Target: a formation energy of -0.468 eV/atom, within 0.090 eV/atom, among 12 crystals that contain indium. Each candidate is calculated with PBEsol in VASP, one after the other. The table below collects the volume per atom of all candidates, as obtained in earlier calculations.

| candidate | structure | volume per atom (Å³) |
|---|---|---|
| In2Si2O7 | C2/m | 12.05 |
| Li2InPt | F-43m | 15.55 |
| In3BSb2As2 | Amm2 | 26.94 |
| Al5InP6 | Cm | 21.19 |
| Y6Sc4GaInN12 | C2/m | 12.91 |
| InAsO3 | R3m | 15.60 |
| Al2GaInAs2P2 | Cm | 22.75 |
| Al3Ga2InAs5P | Cm | 23.20 |
| Sc2Al3In3O12 | R3 | 10.71 |
| In6AsP5 | Cm | 25.84 |
| AlIn2PN2 | I-4m2 | 16.14 |
| GaIn3Sb3As | Cm | 31.38 |

In crystals that contain indium, the formation energy is mostly higher when the volume per atom is larger, as earlier results show. The search uses this trend to pick candidates.

The search starts with Y6Sc4GaInN12, which gives -1.542 eV/atom.

The result is too low, so the next candidate has a larger volume per atom: Al5InP6, with 21.19 Å³. It gives -0.509 eV/atom.

The value meets the target -0.468 eV/atom within the tolerance, so this crystal is the result of the search.